The question is at which pressure the density of KHgCl3 (cubic perovskite) reaches 3.84 g/cm³, within 0.01 g/cm³. This is answered by calculations with PBE in VASP. Only a fixed set of settings can be used for the runs, namely 0, 0.5, 1 and 2 GPa.

The initial run was done at 0 GPa and yields 3.78 g/cm³.

The value so far is too low. Since pressure raises the density, the next run uses 1 GPa, which gives 3.90 g/cm³.

The linear estimate based on the last two points is about 0.50 GPa. Since 0.5 GPa is the nearest setting that can be used, it was run next and yields 3.84 g/cm³.

The result is close enough to the target of 3.84 g/cm³, and three runs were needed in total.